At which biaxial strain in the (10-10) plane does the strain normal to the plane of BN (wurtzite) reach -0.366 %, within 0.040 %? This is answered with PET-OMat-S calculations in UPET 0.3.1. Runs are available only at -2, -1, +1 and +2 %.

First run, at +1 %: -0.188 %. The last result was too high. Given that a crystal that is stretched in a plane usually gets thinner across it, +2 % is chosen next. It yields -0.364 %. This meets the target of -0.366 % within tolerance, so no further runs are needed.